The task is to find the pressure at which Cr2FeRuN (P4/mmm) has a lattice parameter c of 3.6793 Å, within 0.0008 Å, using r2SCAN in VASP. Calculations are available only at 0, 1.5, 3 and 4.5 GPa.

At 1.5 GPa, the first run gives 3.6741 Å.

The value so far is too low. Since pressure usually shortens the lattice parameters, the next setting is 0 GPa, which gives 3.6796 Å.

This meets the target of 3.6793 Å within the tolerance after two runs.